Share of In replaced by Sc needed to reach a target lattice parameter b in LaInO3 (Pnma)

The task is to find the share of In replaced by Sc at which LaInO3 (Pnma) has a lattice parameter b of 8.207 Å, to within 0.010 Å. The calculations use PBE in SIESTA 5.4.2. Calculations are available only at the following settings: 0, 25, 50, 75 and 100 %.

The search starts at 50 %, and the value there is 8.252 Å. Since the result is too high and a single run gives no direction, the next calculation is at 100 %. The result is 8.143 Å. Drawing a straight line through the last two points gives about 71 % for the target. The nearest setting we can use is 75 %. It gives 8.202 Å. The value is within the tolerance, which completes the search after three runs.